To find the biaxial strain in the (010) plane that gives Fe2NiPt (Pmmm) a density of states near the Fermi level of 0.72 states/eV per atom within 0.01 states/eV per atom, I ran a series of PBEsol calculations with VASP 6.6.1. I could run the calculations only at the following settings: 0, +1.5, +3 and +4.5 %.

The starting point was 0 %, where the value came out as 0.63 states/eV per atom.

Since the first result, taken at the outermost setting, was too low, only one direction was left to explore. The next run used +1.5 % and returned 0.66 states/eV per atom.

According to a linear estimate, the target lies at about +4.5 %. The run at +4.5 %, as close to this as the settings allow, gave 0.80 states/eV per atom.

A linear estimate from the last two results puts the target near +2.8 %. I used the closest available setting, +3 %, which gave 0.72 states/eV per atom.

This is within the tolerance, so the search ended there after four runs.